For MnCdTeSe (Cm), what biaxial strain in the (001) plane gives a mean nearest-neighbour distance of 2.5963 Å within 0.0005 Å? Calculations with PBEsol, done in VASP 6.6.1, will tell us. Runs were not possible at arbitrary settings. We could use -1.5, -1, -0.5 and 0 % and no others.

We begin at 0 % and obtain 2.6002 Å.

The result so far is too high. Since stretching a crystal usually moves its atoms apart, the next setting should lie on the side that corrects this, so we ran −1 %, which gave 2.5928 Å.

A linear estimate from the last two runs puts the target at roughly −0.53 %. The nearest setting available is −0.5 %, and the run there yields 2.5964 Å.

That is close enough to the target of 2.5963 Å, and no further runs were needed. In total the search took three runs.

For reference, all of these runs are collected in the following table, in the order they were carried out.

| strain (%) | mean nearest-neighbour distance (Å) |
|---|---|
| 0 | 2.6002 |
| −1 | 2.5928 |
| −0.5 | 2.5964 |